Among 10 crystals of two elements, one with a maximum zone-centre phonon frequency without LO shift of 787.13 cm⁻¹, within 20.00 cm⁻¹, is sought. Candidates are calculated one at a time with PBE+D3 in GPAW 26.7.0.

The bulk modulus of each candidate is known from earlier calculations:

| candidate | bulk modulus (GPa) |
|---|---|
| InSb (wurtzite) | 42.17 |
| AlAs (wurtzite) | 70.86 |
| SiC (zinc blende) | 218.82 |
| ZnS (wurtzite) | 79.21 |
| InN (wurtzite) | 128.89 |
| InAs (wurtzite) | 53.04 |
| ZnTe (wurtzite) | 48.92 |
| GaAs (zinc blende) | 66.55 |
| HgSe (zinc blende) | 48.30 |
| GaP (zinc blende) | 82.41 |

Earlier results for crystals of two elements show that a higher bulk modulus mostly goes with a higher maximum zone-centre phonon frequency without LO shift. This guides the choice among the candidates.

For GaAs, the first candidate, the maximum zone-centre phonon frequency without LO shift is 263.38 cm⁻¹.

Too low. Next is InN, whose bulk modulus is higher at 128.89 GPa, giving 558.11 cm⁻¹.

This is too low, so a crystal with a higher bulk modulus comes next: SiC, with 218.82 GPa. It gives 784.01 cm⁻¹.

With the result inside the tolerance of the target, this crystal is the one sought. The search took three runs.